The question here is which of 10 crystals that contain platinum has a mean nearest-neighbour distance of 2.75 Å, within 0.01 Å, where the mean nearest-neighbour distance is calculated with PET-OMat-S in UPET one candidate at a time. The mean atomic mass is already known for every candidate and is listed below.

| candidate | structure | mean atomic mass (u) |
|---|---|---|
| Ti2NiPtSi2 | Pmn2_1 | 67.6 |
| Fe3NiPt2 | C2/m | 102.7 |
| Zn2AlPt3 | P4/mmm | 123.8 |
| MnNi6Pt | Fm-3m | 75.3 |
| PtSi | P4/nmm | 111.6 |
| Cu3Pt2 | R-3m | 116.2 |
| Mn2Pt2SnSb | R3m | 123.4 |
| Cu5Pt | Pmmm | 85.5 |
| Al2Co5Pt | R-3m | 68.0 |
| Pt2Mo | Immm | 162.0 |

Since earlier results for crystals that contain platinum show that those with a higher mean atomic mass mostly have a larger mean nearest-neighbour distance, we let the mean atomic mass guide which candidate comes next.

1. The first candidate is Ti2NiPtSi2, and its mean nearest-neighbour distance comes out as 2.45 Å.
2. Because the result is too low, we choose Pt2Mo next, whose mean atomic mass of 162.0 u is higher. Its value is 2.75 Å.

This crystal therefore fulfils the search, which ends after two runs.